The question was at which share of Ga replaced by Al the density of states near the Fermi level of Ga2PN (P4/mmm) comes to 0.31 states/eV per atom, within 0.01 states/eV per atom. I answered it by calculations with PBEsol in the unnamed code. Only the settings 0, 25, 50, 75 and 100 % can be run, and no values in between.

I began at 100 %, which gave 0.18 states/eV per atom. 50 % was tried next, because the first run, made at the end of the range of settings, gave a value that was too low and left candidates on one side only. It gave 0.31 states/eV per atom. As this is within the tolerance, no further runs were needed. The search took two runs in total.